This section searches for the pressure at which Li8PtO6 (R-3) has a maximum zone-centre phonon frequency without LO shift of 686.01 cm⁻¹, within 4.00 cm⁻¹. The runs use PBEsol in VASP. The data set covers 0, 2.5, 5 and 10 GPa and no intermediate settings.

A first calculation at 10 GPa yields 745.93 cm⁻¹.

With the first run at an extreme setting and a result above the target, there is no room to go further out. The search continues with 5 GPa and obtains 705.78 cm⁻¹.

A linear estimate from the previous two runs gives about 2.5 GPa. Next comes 2.5 GPa, the nearest available setting, with 683.38 cm⁻¹.

That result is close enough to 686.01 cm⁻¹, and the search stops after three runs.